Selecting a crystal with a target formation energy from crystals that contain silicon

To identify a crystal with a formation energy of −2.55 eV/atom (tolerance 0.10 eV/atom) among 13 crystals that contain silicon, SevenNet-0 calculations were run in SevenNet 0.13.0 for one candidate at a time.

The volume per atom of each candidate, known from earlier calculations, is listed below.

| candidate | volume per atom (Å³) |
|---|---|
| Co2NiRuSi8 (C2/m) | 13.6 |
| Si2Ge (C2/m) | 21.4 |
| K2Si2Sn2O7 (P-3m1) | 16.5 |
| NiPt3Si4 (Cmc2_1) | 14.7 |
| SnSiO4 (I4_1/amd) | 11.1 |
| SnSiO4 (P-42_1m) | 10.2 |
| HfSiO4 (Cmmm) | 10.3 |
| Ba6SiGeI4 (Fdd2) | 45.7 |
| MgSiO3 (R32) | 8.8 |
| CoNi2Si6 (I4/mmm) | 13.2 |
| HfTiIn2Si2 (P-3m1) | 18.8 |
| NiSi (Pnma) | 12.2 |
| TiCoSiGe (Pmn2_1) | 13.4 |

Earlier results for crystals that contain silicon showed that those with a larger volume per atom mostly had a higher formation energy. This guided the choice of candidates.

The first candidate was Ba6SiGeI4, for which the formation energy came out as −1.30 eV/atom.

Since the value exceeded the target, the next candidate had a smaller volume per atom. This was Si2Ge (21.4 Å³), which gave −0.01 eV/atom.

The result of Si2Ge did not follow the expected trend and moved away from the target. This indicated that the volume per atom did not account for everything, and the search proceeded. As the last result was too high, the search moved to a smaller volume per atom and took SnSiO4 (P-42_1m) (10.2 Å³), giving −2.05 eV/atom.

The result was too high, so a crystal with a smaller volume per atom was chosen next: MgSiO3, with a volume per atom of 8.8 Å³. It gave −2.62 eV/atom.

This crystal was therefore the one sought, and the search ended.